Screening crystals that contain sulfur for a target minimum direct gap

Which of 14 crystals that contain sulfur has a minimum direct gap of 0.73 eV, to within 0.10 eV? I answer it with r2SCAN in the unnamed code, one candidate after another.

We already have the mean nearest-neighbour distance for every candidate from earlier calculations. They are:

| candidate | structure | mean nearest-neighbour distance (Å) |
|---|---|---|
| ReTeS | F-43m | 2.49 |
| Pb2SeS | P4/mmm | 3.04 |
| MgS | wurtzite | 2.45 |
| MgZnS2 | R3m | 2.37 |
| TiPbS3 | P4mm | 2.40 |
| CdSO4 | Cmcm | 1.61 |
| SiS2 | rutile | 2.22 |
| CuCSN | R3m | 1.47 |
| CdS | wurtzite | 2.54 |
| SiS2 | I-42d | 2.14 |
| Ca2Zr2S3O3 | Fmm2 | 2.25 |
| ZnS | R3m | 2.33 |
| ZnS | P6_3mc | 2.33 |
| PbS | rock salt | 2.99 |

I let earlier results for crystals that contain sulfur guide the choice. In those, the minimum direct gap is mostly smaller where the mean nearest-neighbour distance is larger.

1. The first candidate is MgS, with a minimum direct gap of 4.15 eV.
2. The value is too high. Next is Pb2SeS, with a larger mean nearest-neighbour distance of 3.04 Å, and it gives 0.56 eV.
3. The linear estimate from the last two results points to a mean nearest-neighbour distance of about 3.01 Å. PbS is nearest among those left, with 2.99 Å, and comes out at 0.69 eV.

That is within the tolerance, so this is the crystal the search was for.